The task is to find, among 11 crystals that contain germanium, one with a band gap of 2.24 eV within 0.10 eV. Candidates are calculated one after another using PBEsol in Quantum ESPRESSO 7.5. Before these calculations, all structures were relaxed using LDA. Each candidate is listed below together with its mean atomic mass, which is known in advance.

```
candidate            mean atomic mass (u)
CoGe (P2_13)                         65.8
Si3Ge5 (R3m)                         55.9
Si9Ge (R3m)                          32.5
Zr3GeO8 (Pmm2)                       39.5
Cs2Ge2I2Br3Cl (P1)                   94.0
Cs2Ge2Br3Cl3 (Cm)                    75.7
Si2GeN4 (R3m)                        26.4
Si3Ge3N8 (R3)                        29.6
Ti2Ni2SiGe (Pmn2_1)                  52.3
PtGe (P2_13)                        133.9
Co2NiGe2 (P3m1)                      64.4
```

Among crystals that contain germanium, a higher mean atomic mass has mostly gone with a smaller band gap in earlier results. This helps us decide which candidate to try.

The search begins with Si3Ge5, for which the result is 0.21 eV.

This is too low, so the next candidate should have a lower mean atomic mass: Si2GeN4, with 26.4 u. It gives 2.59 eV.

A straight line through the last two results puts the target at a mean atomic mass of about 30.7 u. Of the remaining candidates, Si3Ge3N8 comes nearest (29.6 u), and it gives 3.16 eV.

Against expectation, the result for Si3Ge3N8 is further from the target. This shows that the mean atomic mass alone does not determine the outcome. We continue the search. To bring the value down, we pick a crystal with a higher mean atomic mass: Ti2Ni2SiGe, at 52.3 u. This gives 0.00 eV.

The last two results, joined by a straight line, point to a mean atomic mass near 36.2 u. We therefore try Zr3GeO8 (39.5 u), the nearest remaining candidate, and obtain 2.19 eV.

That is within the tolerance, so the search ends here after five runs.